Setting the density of states near the Fermi level of InTe (rock salt) by biaxial strain in the (001) plane

Calculations with PBEsol in Elk 10.4.9 are used to locate the biaxial strain in the (001) plane at which the density of states near the Fermi level of InTe (rock salt) equals 0.443 states/eV per atom to within 0.004 states/eV per atom. Runs are available only at -3.6, -2.4, -1.2 and 0 %.

The first run, at -2.4 %, gives 0.409 states/eV per atom.

Too low, but one run gives no direction. A second run at -3.6 % yields 0.348 states/eV per atom.

From the last two runs, a straight line places the target at roughly -1.7 %, so the nearest available setting, -1.2 %, is run next and gives 0.441 states/eV per atom.

The value falls inside the tolerance, and the search ends here.

The complete set of runs, in the order they were made, appears in the table below.

```
strain (%)  DOS within 0.2 eV of the Fermi level (states/eV per atom)
-2.4                                                            0.409
-3.6                                                            0.348
-1.2                                                            0.441
```